At which strain along [111] under uniaxial stress does the density of Si3N4 (I-43d) come to 3.438 g/cm³, within 0.005 g/cm³? This was determined from PBE calculations in VASP. Only the settings -2.4, -1.2, 0, +1.2 and +2.4 % are accessible in the present set of runs.

We started at +2.4 %, which gives 3.359 g/cm³. At this stage the result was too low. It is known that stretching a crystal usually lowers its density, so 0 % was chosen next, giving 3.412 g/cm³.

At -1.2 %, the setting closest to the linear estimate of -1.2 %, the result is 3.438 g/cm³. This lies within the tolerance, and the search for 3.438 g/cm³ ended after three runs.